# Selecting among films with (11-20) faces by ionisation energy

Which of 15 films with (11-20) faces has an ionisation energy of 6.23 eV, within 0.06 eV? The ionisation energy is calculated for one candidate at a time with HSE06+D3(BJ) in VASP 6.6.1. The structures used here come from an earlier relaxation with PBEsol.

The table below lists the band gap of each candidate, as known from earlier calculations.

```
candidate,crystal structure,film,band gap (eV)
Li2Ag2BrCl3(11-20),R3m,9.5 Å,3.8
MgO(11-20),wurtzite,9.9 Å,4.6
Cd2HgSeS2(11-20),P3m1,4.2 Å,2.6
CdHgTeSe(11-20),R3m,8.9 Å,1.6
AlGaSbP(11-20),P3m1,4.1 Å,2.3
Al2PN(11-20),R3m,10.3 Å,1.6
Zn2Si2BiSb2As(11-20),–,"8 Å, Bi at the surface",0.6
AlB2Sb2As(11-20),P3m1,7.6 Å,1.1
AlGa2InSb4(11-20),P3m1,4.4 Å,2.0
Al4C3(11-20),R-3m,6.7 Å,2.2
AlGaPN(11-20),P3m1,3.5 Å,3.6
Ga3AlAs4(11-20),P3m1,8.0 Å,2.1
ZnSe(11-20),wurtzite,11.9 Å,3.1
HgCdTe2(11-20),P3m1,9.2 Å,1.9
MgGeN2(11-20),P3m1,9.6 Å,2.0
```

The choice is guided by a trend seen in earlier results for films with (11-20) faces. In these, the ionisation energy is mostly higher where the band gap is larger.

We begin with ZnSe(11-20), which gives 6.38 eV.

This is too high, so a crystal with a smaller band gap comes next. It is Cd2HgSeS2(11-20), with a band gap of 2.6 eV, and it gives 6.27 eV.

This meets the target of 6.23 eV within the tolerance. The crystal sought has been found after two runs.